Finding the pressure that gives TiWC (P3m1) the wanted lattice parameter c

Task: find the pressure at which the lattice parameter c of TiWC (P3m1) reaches 4.768 Å, within 0.003 Å. Each trial is a PBE calculation in GPAW. The settings that can be run are 0, 2.5, 5 and 10 GPa, and nothing in between.

The first run, at 0 GPa, gives 4.833 Å. So far the result is too high, and it is known that pressure usually shortens the lattice parameters. The search therefore continues with 2.5 GPa and obtains 4.816 Å. Drawing a straight line through the last two results gives an estimate of about 9.6 GPa. We run at 10 GPa, the nearest available setting, and get 4.770 Å. This result lies within the tolerance, and the search ends here.